The aim is to find the biaxial strain in the (0001) plane that brings the volume per atom of ZrPCl (P3m1) to 22.177 Å³, to within 0.050 Å³. Calculations use PET-OMat-S+D3(BJ) in UPET 0.3.1. Any run has to use one of -1.6, -0.8, 0, +0.8 and +1.6 %.

First, at 0 %: 22.735 Å³. Next comes -1.6 %, chosen because stretching a crystal usually gives it more volume and the value so far is too high. This run gives 22.191 Å³. The target of 22.177 Å³ is thus met within the tolerance after two runs.